For AlInSbAs (P3m1), the thickness of a film with (11-20) faces is to be found at which the minimum direct gap equals 0.701 eV within 0.020 eV. Runs are made with PBE in the unnamed code. Only the settings 6.5, 8.6, 10.8 and 13 Å can be used for runs.

The initial run is carried out at 8.6 Å and gives 1.085 eV.

Too high a value is obtained, and with one run alone the direction cannot be judged. A second run at 6.5 Å gives 1.104 eV.

The last step went in the wrong direction, so 10.8 Å, on the other side, is tried next. It gives 0.821 eV.

The last step went in the right direction but not far enough, so 13 Å is tried next. It gives 0.697 eV.

The tolerance is met, and no further runs are needed. In all, four runs were made.

In the table below, each run is given in the order in which it was performed.

\begin{tabular}{lr}
\hline
thickness (Å) & minimum direct gap (eV) \\
\hline
8.6 & 1.085 \\
6.5 & 1.104 \\
10.8 & 0.821 \\
13 & 0.697 \\
\hline
\end{tabular}